## Biaxial strain in the (0001) plane as a means of setting the density of ZrHfAl4C5 (R3m)

Using VASP 6.6.1 and PBEsol, a series of runs was performed on ZrHfAl4C5 (R3m) to locate the biaxial strain in the (0001) plane at which its density equals 5.67 g/cm³ within 0.01 g/cm³. Runs can be carried out at -1.5, -0.75, 0, +0.75 and +1.5 % and at no other settings.

A first calculation at 0 % gives a value of 5.60 g/cm³. The result up to this point is too low. Given that stretching a crystal usually lowers its density, the setting −1.5 % is taken next, and it gives 5.73 g/cm³. According to a straight line through the last two values, the target should be met at roughly −0.81 %. The run at −0.75 %, the nearest setting available, gives 5.67 g/cm³. As this lies within the tolerance around the target value, 5.67 g/cm³, the search stops here after three runs.